# Matching a target mean nearest-neighbour distance within a set of crystals of space group P3m1

Here we search for a mean nearest-neighbour distance of 2.07 Å, within 0.02 Å, among 8 crystals of space group P3m1. Candidates are calculated one at a time with PBEsol in VASP 6.6.1. The following table gives the known mean atomic mass for each candidate.

| candidate | mean atomic mass (u) |
|---|---|
| MgCd2SnS4 | 62.01 |
| TiVMoN3 | 39.46 |
| Zn2BeSeS2 | 47.14 |
| Si7Sn3C2 | 48.06 |
| Al3GaP2N2 | 30.08 |
| MgCd2S3 | 57.55 |
| PdPtSnSb | 135.49 |
| AlGa5N6 | 38.30 |

Earlier results for crystals of space group P3m1 show that those with a higher mean atomic mass mostly have a larger mean nearest-neighbour distance. We use this to guide the choice.

The first candidate is AlGa5N6, and its mean nearest-neighbour distance comes out as 1.93 Å.

The result is below the target. We therefore pick a crystal with a higher mean atomic mass, Si7Sn3C2 (48.06 u), and get 2.25 Å.

The last two results, joined by a straight line, point to a mean atomic mass of about 42.57 u. Among those left, TiVMoN3 is closest at 39.46 u. It gives 2.07 Å.

This lies within the tolerance of the target, so we have found our crystal.